The strain along [111] under uniaxial stress at which AlCo (CsCl type) reaches a set volume per atom

Runs with MACE-MPA-0 in MACE 0.3.16 are used to find the strain along [111] under uniaxial stress at which AlCo (CsCl type) reaches a volume per atom of 11.718 Å³. A deviation of up to 0.010 Å³ is accepted. Calculations are available only at -1, 0, +1 and +2 %.

The first run is at -1 %. It gives 11.510 Å³. A result that is too low calls for a change of setting. The change is chosen because stretching a crystal usually gives it more volume. 0 % is taken next. It yields 11.578 Å³. By a straight line through the last two results, the target lies at about +2.1 %. Of the available settings, +2 % is nearest. It yields 11.716 Å³. This value is close enough to the target. The search is complete.